### Finding the biaxial strain in the (001) plane at which Al3Pt5 (Pbam) reaches a target mean nearest-neighbour distance

At what biaxial strain in the (001) plane is the mean nearest-neighbour distance of Al3Pt5 (Pbam) 2.583 Å, to within 0.002 Å? We find out with PET-OMat-S calculations in UPET 0.3.1. Runs are possible only at -2.4, -1.2, 0, +1.2 and +2.4 %.

We start at 0 % and get 2.595 Å.

Because stretching a crystal usually moves its atoms apart, a value that is too high calls for a step toward -2.4 %. That run yields 2.566 Å.

The linear estimate from the last two runs is about -1.0 %. We run at -1.2 %, the closest available setting, and get 2.584 Å.

The value falls within the tolerance. No further run is needed.